**Searching crystals of space group P3m1 for a target elastic constant C33**

Find one of 11 crystals of space group P3m1 whose elastic constant C33 is 453.28 GPa, within 10.00 GPa. You compute the candidates one after another using PBEsol in the unnamed code. The table below lists the volume per atom of each candidate, taken from earlier calculations.

```
candidate,volume per atom (Å³)
Zr2VCN2,10.9
Al3CoAg,15.1
HfCdN2,13.4
In2AuP3,23.6
Al6Sb3As2P,25.5
CuAgIrRu,14.0
ZrAl2W3C2,13.9
Hf2NbC2N,11.6
Y3ScAl4In4N12,11.5
NbWSiC,13.0
BeCd5Se3S3,24.5
```

For crystals of space group P3m1, previous calculations show that volume per atom and elastic constant C33 mostly move in opposite directions. A larger volume per atom thus points to a lower elastic constant C33, and we choose accordingly.

For Al6Sb3As2P, the first candidate, you obtain 125.03 GPa. The result lies below the target. You move to a smaller volume per atom and pick NbWSiC (13.0 Å³), which yields 455.12 GPa. That matches the target of 453.28 GPa, and the search ends after two runs.